# Searching crystals that contain scandium for a wanted refractive index

Our question: which of 14 crystals that contain scandium has a refractive index of 2.63, within 0.03? We calculate the refractive index for one candidate at a time, with PBEsol in VASP.

Earlier calculations give the band gap of each candidate. They are listed below.

| candidate | structure | band gap (eV) |
|---|---|---|
| LaScO3 | C2/m | 2.9 |
| ScAl2BiO6 | R3 | 2.9 |
| ScAl2InN4 | R3m | 1.5 |
| ScGaB2N4 | P-42m | 2.2 |
| ScAlBi2O6 | R-3 | 2.6 |
| ScHO2 | Pnma | 4.7 |
| ScAlGa2N4 | P2/m | 1.3 |
| Y2ScInN4 | R3m | 0.8 |
| ScGaCu2O4 | P-3m1 | 1.0 |
| ScVO4 | Cmcm | 3.0 |
| ScNbO4 | P2/c | 3.5 |
| CsScSe2 | R-3m | 1.2 |
| Sc3BiO6 | R3 | 3.0 |
| ScInO3 | R3m | 2.2 |

Among crystals that contain scandium, a larger band gap mostly goes with a lower refractive index. This guides our choice.

1. We start with Sc3BiO6. The result is 2.37.
2. With the result below the target, the search moved to ScGaB2N4, whose band gap is smaller at 2.2 eV, and obtained 2.65.

That is our crystal. In total we made two runs.